## Finding the biaxial strain in the (001) plane that gives Sn6Te3Se2S (C2/m) the wanted mean nearest-neighbour distance

The question here is at which biaxial strain in the (001) plane the mean nearest-neighbour distance of Sn6Te3Se2S (C2/m) reaches 2.9859 Å, within 0.0010 Å. We answer it with PET-OMAD-S calculations in UPET 0.3.1. Runs can only be done at the following settings: -1, 0, +1 and +2 %.

We start at +1 % and get 2.9827 Å.

Given that stretching a crystal usually moves its atoms apart, and with the last value too low, the search moves on to +2 %. That run gives 2.9895 Å. Neither +1 % nor +2 % gets within the tolerance, even though the target of 2.9859 Å lies between their results and no other setting sits between them. +1 % comes closest with 2.9827 Å. Drawing a straight line between the two results gives about +1.5 % for the target.